One of 14 crystals of space group R-3m with a longitudinal speed of sound of 4.746 km/s, within a tolerance of 0.200 km/s, is sought. The candidates are calculated in turn with MACE-MPA-0, using MACE.

Values of the mean nearest-neighbour distance are available from earlier calculations for all candidates and are summarised in the following table.

| candidate | mean nearest-neighbour distance (Å) |
|---|---|
| Li3NbGa3O8 | 2.080 |
| TaNbB2 | 2.301 |
| BaMgS2 | 2.853 |
| NbMo3 | 2.760 |
| Y4AlN5 | 2.364 |
| Zr2FePt3 | 2.719 |
| Mn2CdFe4Pb | 2.653 |
| Sn2Se3S | 2.691 |
| Co2RhIr | 2.616 |
| Zr4Ti2NbN7 | 2.226 |
| BaCaC2O6 | 1.574 |
| Y4CdAgHg2 | 3.173 |
| Ta2Al3Cu | 2.609 |
| Li2NbFe3O8 | 2.030 |

Earlier results for crystals of space group R-3m show that those with a larger mean nearest-neighbour distance mostly have a lower longitudinal speed of sound. This is used to guide the choice of candidates.

A value of 7.918 km/s results for Zr4Ti2NbN7, the first candidate. This result is too high, so a crystal with a larger mean nearest-neighbour distance is taken next: Y4CdAgHg2, with a mean nearest-neighbour distance of 3.173 Å. It gives 3.489 km/s. A straight line through the last two results places the target at a mean nearest-neighbour distance of about 2.904 Å. Of the candidates left, BaMgS2 comes nearest, with 2.853 Å, and it gives 4.633 km/s. The search is concluded with BaMgS2, whose value of 4.633 km/s satisfies the target of 4.746 km/s.